To find which of 10 single layers that contain tellurium comes within 0.03 states/eV per atom of a density of states near the Fermi level of 0.56 states/eV per atom, I ran LDA in GPAW for one candidate at a time.

Previous calculations provide the mean nearest-neighbour distance for all candidates, as follows:

```
candidate  mean nearest-neighbour distance (Å)
Ni2TeSe                                 2.3543
HfTe2                                   2.8343
CoTe2                                   2.4883
HfTeSe                                  2.6955
In2SnTe4                                2.9195
TiTeSe                                  2.5727
VTeSe                                   2.5105
TaTeSe                                  2.6275
Pt2TeSe                                 2.4910
ZrTeSe                                  2.7123
```

Earlier results for single layers that contain tellurium show that those with a larger mean nearest-neighbour distance mostly have a lower density of states near the Fermi level. I used this to choose the candidates.

First candidate: ZrTeSe, giving 0.29 states/eV per atom.

Since the value is too low, the next choice is TiTeSe, whose mean nearest-neighbour distance is smaller at 2.5727 Å. The result is 0.45 states/eV per atom.

The last two results give a linear estimate of about 2.4767 Å for the mean nearest-neighbour distance. Among the remaining candidates, CoTe2 is nearest at 2.4883 Å. It gives 0.56 states/eV per atom.

That meets the target of 0.56 states/eV per atom, and the search stops after three runs.